**Search over share of Al replaced by Ga for a wanted longitudinal speed of sound of Al2O3 (R-3c)**

This search looked for the share of Al replaced by Ga that brought the longitudinal speed of sound of Al2O3 (R-3c) to 8.3 km/s, with a tolerance of 0.2 km/s, using SevenNet-l3i5 in SevenNet 0.13.0. Runs were possible only at the following settings: 0, 25, 50, 75 and 100 %.

At 75 %, the first run gave 7.6 km/s.

Being too low, the first result alone did not indicate which way to move. A second run at 25 % gave 9.2 km/s.

The last two runs, joined by a straight line, pointed to about 53 %. At 50 %, the closest available setting, the result was 8.3 km/s.

The result lay close enough to the target of 8.3 km/s, so the search stopped here.